The question is which of 9 crystals that contain zirconium has a Young's modulus of 102 GPa to within 10 GPa. The Young's modulus is obtained candidate by candidate from PET-OMat-S calculations in UPET.

From earlier calculations, the volume per atom of each candidate is already known, and the values are listed below.

| candidate | volume per atom (Å³) |
|---|---|
| Zr4In2CN (P-3m1) | 18.091 |
| ZrNbN2 (C2/m) | 11.583 |
| ZrVN2 (Pmm2) | 10.485 |
| SrZrPI (R3m) | 27.541 |
| Zr6AlSn (Pm-3) | 21.809 |
| ZrNb3C2 (Cm) | 14.928 |
| Zr3VRuMoSi3 (Pm) | 16.432 |
| Zr7HfC8 (C2/m) | 12.989 |
| ZrHfTa2Si4 (Pm) | 16.346 |

Since earlier results for crystals that contain zirconium show that a larger volume per atom mostly comes with a lower Young's modulus, we choose the next candidate with this in mind.

For the first candidate, Zr7HfC8, the calculation gives 380 GPa. The result is too high, so we pick Zr6AlSn, which has a larger volume per atom of 21.809 Å³. Its calculation gives 106 GPa. This crystal satisfies the target of 102 GPa, which ends the search.